Looking for a crystal with a chosen bulk modulus among crystals of space group R3m that contain nitrogen

The question here was which of the 12 crystals of space group R3m that contain nitrogen reaches a bulk modulus of 212 GPa to within 5 GPa. I used PET-OMAD-S+D3(BJ) in UPET and calculated the candidates one after the other.

The table below lists the formation energy of each candidate, taken from earlier calculations.

| candidate | formation energy (eV/atom) |
|---|---|
| Sc2AlIn2N5 | -1.0885 |
| YInB2N4 | 0.1582 |
| ZnGeN2 | -0.2110 |
| Y2Al2Ga3N7 | -0.9714 |
| MgSnN2 | -0.4282 |
| Zn2NCl | -0.3429 |
| Y2Al2In3N7 | -0.8334 |
| Y2Sc2AlN5 | -1.8770 |
| Sc2GaIn2N5 | -0.8897 |
| Al2GaIn2N5 | -0.6852 |
| Al4B3As6N | -0.0938 |
| YAl2InN4 | -1.0416 |

I chose the next candidate based on earlier results for crystals of space group R3m that contain nitrogen, where a higher formation energy usually comes with a lower bulk modulus.

For ZnGeN2, the first candidate, I got a bulk modulus of 167 GPa. Because the result was too low, I looked for a lower formation energy and chose Al2GaIn2N5 at -0.6852 eV/atom. I got 169 GPa. Since the result was below the target, I moved to a lower formation energy and tried Sc2AlIn2N5 (-1.0885 eV/atom), which gave 213 GPa. I took this crystal as the answer, having made three runs.